This search sought the biaxial strain in the (001) plane giving TaNbP2 (Imm2) a volume per atom of 15.292 Å³, within 0.020 Å³. All runs used PBEsol with GPAW. Runs were possible only at -1.6, -0.8, 0, +0.8 and +1.6 %.

The search started at 0 %, which gave 15.528 Å³.

The value so far was too high. Since stretching a crystal usually gives it more volume, the next run used −1.6 %, which gave 15.283 Å³. That met the target of 15.292 Å³ within the tolerance, which closed the search.